The question is which of 10 crystals that contain yttrium has a formation energy of -2.81 eV/atom, within 0.10 eV/atom. I calculated the formation energy for one candidate at a time, with PBE in the unnamed plane-wave code.

The volume per atom of every candidate is already known from earlier calculations. I have listed them below.

```
candidate,structure,volume per atom (Å³)
La2YAl3O9,P4/mmm,10.80
YTiTa2O8,C2,11.67
Y3ScHg4,Im-3m,24.97
YCrO3,Pnma,11.15
YInN2,Imm2,14.00
LaYNb2O8,C2,13.46
Y3Au3SeS5,R3,25.17
YAlIn2N4,I4/mmm,12.52
YGaIn2As4,Pmm2,23.22
YScAlN3,P3m1,11.55
```

For crystals that contain yttrium, earlier results link the two properties. Those with a larger volume per atom mostly have a higher formation energy. I picked candidates on that basis.

I started with YInN2, which gives -0.67 eV/atom. The result is above the target. I moved to a crystal with a smaller volume per atom, YCrO3 with 11.15 Å³. It comes out at -2.79 eV/atom. This is the one. The search among the crystals stops here.